**Finding the right share of Sr replaced by Ba for the band gap of SrSnO3 (I4/mcm)**

For SrSnO3 (I4/mcm), we want a band gap of 1.41 eV (within 0.08 eV) and ask which share of Sr replaced by Ba gives it. Calculations with r2SCAN in the unnamed code were used to find out. All crystal structures come from an earlier relaxation with PBE. The calculations could be done at 0, 25, 75 and 100 % only.

The run at 0 % comes out at 2.18 eV. The value from the first run, at the extreme setting, was too high. With only one direction left to go, we moved on to 25 %. This run gave 1.96 eV.

The direction was right but the step too short. At 75 %, further along, the result is 1.55 eV. From a straight line through the last two runs we expect the target at about 92 %. The nearest setting is 100 %, giving 1.16 eV. The target of 1.41 eV lies between the results for 75 % and 100 %, which are neighbouring settings, but neither result is within the tolerance. The closest one is 75 % with 1.55 eV. A straight line between the two results would reach the target at about 84 %.